For 10 crystals that contain oxygen, a Fermi velocity of 2.073 ×10⁵ m/s is sought, within 0.200 ×10⁵ m/s. One candidate at a time is calculated, using optB88-vdW in VASP 6.6.1. The candidates are listed below, with their known mean atomic mass.

```json
[
  {"candidate": "CoPtO2 (R-3m)", "mean atomic mass (u)": 71.5},
  {"candidate": "CoNiO2 (R-3m)", "mean atomic mass (u)": 37.4},
  {"candidate": "CuBiO2 (P4mm)", "mean atomic mass (u)": 76.1},
  {"candidate": "CdO (rock salt)", "mean atomic mass (u)": 64.2},
  {"candidate": "SrNiO2 (P4/mmm)", "mean atomic mass (u)": 44.6},
  {"candidate": "Hf2CO (R-3m)", "mean atomic mass (u)": 96.2},
  {"candidate": "Cu2O (antifluorite)", "mean atomic mass (u)": 47.7},
  {"candidate": "SrCrO2 (P4/mmm)", "mean atomic mass (u)": 42.9},
  {"candidate": "CoPtSeO (R3m)", "mean atomic mass (u)": 87.2},
  {"candidate": "SrCuO2 (P4/mmm)", "mean atomic mass (u)": 45.8}
]
```

Among crystals that contain oxygen, a higher mean atomic mass has mostly been found together with a higher Fermi velocity. The choice of candidates is guided by this.

First, SrNiO2 is calculated. The result is 2.364 ×10⁵ m/s.

Too high a value is found. Next comes SrCrO2, whose mean atomic mass is lower, at 42.9 u. The result is 2.078 ×10⁵ m/s.

This crystal is accordingly the one looked for, and no further crystals are examined.